**Locating a crystal with a given effective hole mass among crystals that contain gallium**

Here, 11 crystals that contain gallium are candidates. One of them should have an effective hole mass of 1.55 mₑ, within 0.06 mₑ. The candidates are calculated one by one with LDA, using GPAW 26.7.0. For the structures, an earlier relaxation with PBEsol was used.

Values of band gap from earlier calculations are available for all candidates. They are shown here.

| candidate | structure | band gap (eV) |
|---|---|---|
| GaAlP2 | R3m | 1.454 |
| Ga2In2AsP3 | Amm2 | 0.481 |
| Al3Ga2InP6 | Cm | 1.333 |
| Na3LiGa4S8 | P-4 | 2.473 |
| Ga2Si2O7 | C2/m | 3.602 |
| Ga2AsP | Cmm2 | 0.999 |
| Ga3InP4 | Cm | 1.069 |
| SrGa2O4 | Cc | 2.948 |
| GaBSbP | P3m1 | 0.639 |
| Sc2AlGaS6 | R3 | 1.384 |
| AlGaIn2O6 | Cm | 1.412 |

It has been found for crystals that contain gallium that, where the band gap is larger, the effective hole mass is mostly larger as well. This guides the search.

1. A first calculation is made for Ga2AsP. It gives 0.14 mₑ.
2. This is too low. So a crystal with a larger band gap is taken next: SrGa2O4, with 2.948 eV. It gives 1.37 mₑ.
3. A straight line through the last two results puts the target at a band gap of about 3.233 eV. Of the crystals left, Ga2Si2O7 comes nearest, with 3.602 eV. It gives 1.53 mₑ.

With this crystal, the search is complete after three runs.